At which strain along [110] under uniaxial stress does the density of ZrHfO4 (P-4m2) come to 8.182 g/cm³, within 0.008 g/cm³? This was determined from PBE calculations performed in VASP 6.6.1. Runs are available at -1.6, -0.8, 0, +0.8 and +1.6 % and at no other settings.

An initial calculation at 0 % returned 8.113 g/cm³. The next setting, -1.6 %, was selected on physical grounds: the value so far was too low, and stretching a crystal usually lowers its density. This run gave 8.185 g/cm³. The result is within the tolerance, and no further runs were needed. In total the search took two runs.